Task: find which of 8 films that contain lithium has an electron affinity of 3.30 eV, within 0.03 eV. The electron affinity is calculated for one candidate at a time with MS2 in GPAW 26.7.0. Relaxation of the structures had been done separately with PBEsol.

The band gap of each candidate is known from earlier calculations and is listed below.

| candidate | crystal structure | film | band gap (eV) |
|---|---|---|---|
| Li2BrF(11-20) | – | 8 Å, F at the surface | 5.5 |
| Li2IBr(11-20) | – | 8 Å, I at the surface | 5.3 |
| LiAgCl2(110) | P4/mmm | 10.7 Å | 1.8 |
| KNaLi2Te2(110) | Pmma | 9.3 Å | 2.5 |
| NaLi2H3(10-10) | P-3m1 | 13.1 Å | 3.3 |
| CsLi2Cl3(110) | Cmcm | 21.9 Å | 6.1 |
| LiBr(11-20) | – | 8 Å, Br at the surface | 5.8 |
| Li2BrCl(11-20) | P3m1 | 16.0 Å | 6.0 |

Guiding rule, from earlier results for films that contain lithium: the band gap and the electron affinity mostly move in opposite directions, so a larger band gap points to a smaller electron affinity. Starting with Li2BrF(11-20), the calculated electron affinity is 1.14 eV. Since the result is below target, LiAgCl2(110) is chosen for its smaller band gap of 1.8 eV. It gives 3.32 eV. That matches the target of 3.30 eV, so this crystal is the one sought. The search is complete after two runs.